# Search for the strain along [010] under uniaxial stress that gives Si3GeO8 (C2) a target uniaxial stress

The question is at which strain along [010] under uniaxial stress the uniaxial stress of Si3GeO8 (C2) reaches -0.32 GPa, within 0.07 GPa. Calculations with PBEsol in GPAW answer it. No runs can be made at settings other than -1.6, -0.8, +0.8 and +1.6 %.

The first setting is +0.8 %. It yields 0.37 GPa. The current value is too high. It is known that more stretching needs more tensile stress. The next setting is chosen on that basis. The run uses -0.8 %. It gives -0.35 GPa.

This value is within the tolerance around the target of -0.32 GPa. The search is complete after two runs. The exact target of -0.32 GPa corresponds to about -0.733 %. This follows from interpolation between runs.